Biaxial strain in the (001) plane and the minimum direct gap of HfTiPb2O6 (P4mm)

The biaxial strain in the (001) plane required for HfTiPb2O6 (P4mm) to have a minimum direct gap of 2.147 eV, within a tolerance of 0.020 eV, is found through a series of PBE calculations in VASP. Runs can be carried out at -0.8, 0, +0.8 and +1.6 %, and at no other setting.

The opening run is made at +1.6 % and gives 1.939 eV.

The value from the first run, made at the end of the available range, is too low. The search accordingly moves to the settings that remain on one side, beginning with 0 %, which gives 2.154 eV.

This is within the tolerance, and the search ends after two runs.